This section determines, by PBEsol calculations in the unnamed plane-wave code, the share of Be replaced by Mg for which the electronic permittivity of BeTe (zinc blende) is 7.496, within 0.100. Calculations can be carried out only at the following settings: 0, 25, 75 and 100 %.

A first calculation at 75 % gives a value of 6.149. With the value too low and the trend unknown, the next run is placed at 100 %, giving 5.602. A straight line through the last two runs reaches the target at about 13 %. The nearest available setting, 25 %, gives 7.080. A linear estimate from the last two runs places the target near 4 %. The closest available setting is 0 %, which gives 7.535. This satisfies the tolerance. In total the search comprised four runs.

In order of execution, the runs were as follows.

| share replaced (%) | electronic relative permittivity |
|---|---|
| 75 | 6.149 |
| 100 | 5.602 |
| 25 | 7.080 |
| 0 | 7.535 |